I want to find the biaxial strain in the (0001) plane at which NbMoS4 (P-3m1) has a mean nearest-neighbour distance of 2.448 Å, to within 0.001 Å. The runs use r2SCAN+D3(BJ) in VASP. The calculations can be set up at -1.6, -0.8, 0, +0.8 and +1.6 %, and at no other settings.

The first run, at 0 %, gives 2.435 Å.

The value so far is too low. Since stretching a crystal usually moves its atoms apart, the next run moves to +1.6 %, which gives 2.447 Å. This lies within the tolerance of the target, so the search ends here.